Share of Ti replaced by Ta and the volume per atom of BaTiO3 (cubic perovskite)

This section asks one question. What share of Ti replaced by Ta gives BaTiO3 (cubic perovskite) a volume per atom of 13.37 Å³, within 0.05 Å³? Runs with PBEsol in the unnamed code settle it. We can compute results at 0, 33.3, 66.7 and 100 %, and at no other setting.

First, a run at 66.7 %. It gives 13.21 Å³. The value is too low. A single run gives no direction, so we try 33.3 %. The result is 12.89 Å³.

The last step went the wrong way. So the next run is at 100 %, on the other side. It gives 13.48 Å³. Between the neighbouring settings 66.7 % and 100 %, the result passes the target of 13.37 Å³. Neither result is within the tolerance. The closest value is 13.48 Å³, from 100 %. A straight line between the two points meets the target at about 86 %.